**Target formation energy in crystals of space group P-42m**

The aim is to find which of 8 crystals of space group P-42m has a formation energy of -3.4146 eV/atom, within 0.1000 eV/atom. The formation energy is calculated for one candidate at a time with LAK in VASP. The table lists the mean nearest-neighbour distance of each candidate, taken from earlier calculations.

```
candidate   mean nearest-neighbour distance (Å)
LiVCu2S4                                   2.26
In4SbAsP2                                  2.66
LiTaCu2S4                                  2.35
LiTaCu2Se4                                 2.48
ZrHf2MoO8                                  2.06
Ga4SbAs2P                                  2.48
ZrHf2TiO8                                  2.00
LiTaCu2Te4                                 2.67
```

To steer the search, the trend from earlier results for crystals of space group P-42m is used. Where the mean nearest-neighbour distance is larger, the formation energy is mostly higher as well. In4SbAsP2 is calculated first and gives -0.3868 eV/atom. To bring the value down, ZrHf2MoO8 is calculated next, with a smaller mean nearest-neighbour distance of 2.06 Å. It yields -3.4234 eV/atom. This crystal is the one that was looked for, and the search ends here.